Among 11 films that contain sodium, I want one whose work function is 4.62 eV, within 0.07 eV. I run PBEsol in Quantum ESPRESSO, one candidate after another.

Each candidate's mean nearest-neighbour distance, taken from earlier calculations, is shown below.

| candidate | crystal structure | film | mean nearest-neighbour distance (Å) |
|---|---|---|---|
| Na2Pt(10-10) | P6_3/mmc | 8.5 Å | 2.75 |
| NaRhO2(11-20) | R-3m | 4.7 Å | 2.06 |
| Na2LiSbO4(11-20) | P-6m2 | 9.0 Å | 1.99 |
| NaCa2MgSi2(010) | – | 9 Å, Na at the surface | 2.82 |
| NaCrSe2(11-20) | R-3m | 3.7 Å | 2.52 |
| Na4IrO4(001) | I4/m | 9.4 Å | 2.08 |
| Na2TiBiS4(11-20) | – | 8 Å, Ti at the surface | 2.49 |
| Na11Au4Bi5(110) | – | 13 Å, Au at the surface | 3.02 |
| NaLi4Ag2Pb(110) | – | 9 Å, Na at the surface | 2.74 |
| NaNiO2(100) | C2/m | 10.0 Å | 1.97 |
| NaAlGe(100) | P4/nmm | 6.2 Å | 2.73 |

Among films that contain sodium, a larger mean nearest-neighbour distance has mostly gone with a smaller work function in earlier results. This guides my choice.

1. Starting with NaRhO2(11-20): 3.64 eV.
2. Below target. The next choice is NaNiO2(100), with a smaller mean nearest-neighbour distance of 1.97 Å, giving 5.17 eV.
3. A linear estimate gives a mean nearest-neighbour distance of about 2.00 Å. Among the remaining candidates, Na2LiSbO4(11-20) is closest with 1.99 Å. It gives 4.59 eV.

That matches 4.62 eV, so the search ends here.